The density of 9 crystals of space group P6/mmm is computed candidate by candidate at the PBE level in VASP 6.6.1 until a value of 3.95 g/cm³ within 0.20 g/cm³ is obtained. For every candidate, the mean atomic mass is already available and is listed below.

| candidate | mean atomic mass (u) |
|---|---|
| Y3Mg2I2 | 81.30 |
| LiSi2B3 | 15.92 |
| PbI3 | 146.98 |
| Mg3NbO2 | 32.97 |
| Pt2SnSe3 | 124.30 |
| CrB2 | 24.54 |
| Be3Pd2S | 45.32 |
| TiIn2 | 92.50 |
| CdTeO4 | 50.67 |

Among crystals of space group P6/mmm, a higher density has mostly been found together with a higher mean atomic mass in earlier work. The selection is guided accordingly.

A value of 7.25 g/cm³ is obtained for TiIn2, the first candidate. The result lies above the target, and the next candidate is therefore CrB2, whose mean atomic mass is lower at 24.54 u. A value of 5.43 g/cm³ is obtained. As the result is too high, LiSi2B3 is calculated next, its mean atomic mass of 15.92 u being lower. It yields 1.51 g/cm³. The wanted crystal could not be located among the candidates examined. It is inferred from the results and the governing rule that its mean atomic mass lies between 15.92 u and 24.54 u, a range in which no untried candidate is found. Across the three runs performed, the closest value, 5.43 g/cm³, was computed for CrB2.